# Adjusting the thickness of a hydrogen-capped film with (110) faces to reach a target electron affinity in SnC (zinc blende)

Here it is shown how the thickness of a hydrogen-capped film with (110) faces can be found at which the electron affinity of SnC (zinc blende) equals 2.58 eV to within 0.04 eV. Each run is a calculation with r2SCAN in GPAW 26.7.0. The choice of settings is limited, since a run can be set up only at 3.6, 5.3, 7.1 and 8.9 Å.

The search is started at 7.1 Å, where 2.28 eV is obtained. This value is too low. From a single run it cannot be told in which direction to go, so a second run is made at 5.3 Å. It gives 2.24 eV. Going the other way, the next run is made at 8.9 Å. This is done because the last step led away from the target. It gives 2.58 eV. The required accuracy has been reached, and the search is finished with three runs.